### Which biaxial strain in the (001) plane gives the target in-plane stress for GaInCu2Se4 (I-4)

I wanted to find the biaxial strain in the (001) plane at which GaInCu2Se4 (I-4) had an in-plane stress of -1.958 GPa, to within 0.200 GPa, and ran PBEsol calculations in the unnamed plane-wave code to find it. I was limited to runs at -2.4, -1.2, +1.2 and +2.4 %, so no intermediate settings were tried.

My first run was at +2.4 %. It gave 1.623 GPa. With the result too high, I used the fact that more stretching needs more tensile stress to pick the side of the next step. +1.2 % gave 0.832 GPa. The last two runs, joined by a straight line, pointed to about -3.0 %. The closest setting I could use was -2.4 %, and it gave -1.860 GPa. Since that was close enough to -1.958 GPa, no further runs were needed.